# Which share of Sn replaced by Pt gives the target lattice parameter c for SnS2 (CdI2 type)

I wanted to find the share of Sn replaced by Pt at which SnS2 (CdI2 type) had a lattice parameter c of 5.211 Å, to within 0.060 Å, and ran r2SCAN+D3(BJ) calculations in the unnamed plane-wave code to find it. The set of settings open to calculation was 0, 25, 50, 75 and 100 %, and nothing else.

I started at 75 %, which gave 5.366 Å. The value was above the target, but a single run gave no direction, so I tried 50 % as well. That gave 5.565 Å. A linear estimate from the previous two points gave about 94 %. I ran the nearest available setting, 100 %, which gave 5.088 Å. No setting hit the target. The results for 75 % and 100 %, which are neighbours among the available settings, bracketed 5.211 Å, but neither was within the tolerance. The closest was 100 % at 5.088 Å, and a straight line between the two results reaches the target at about 89 %.